### Exercise: tuning the volume per atom of PbSe (rock salt) through the pressure

Exercise: find the pressure for which the volume per atom of PbSe (rock salt) equals 27.278 Å³ to within 0.200 Å³. We use PET-OMAD-S, as implemented in UPET. The allowed settings are 0, 2, 4, 6 and 8 GPa, and no others.

A first calculation at 0 GPa yields 28.434 Å³. Physics helps here: pressure lowers the volume per atom. The current value is too high. So we move to 4 GPa. Its result is 26.471 Å³.

The linear estimate is 2.4 GPa. Of the available settings, 2 GPa is nearest. It yields 27.357 Å³. The tolerance is met. The search took three runs.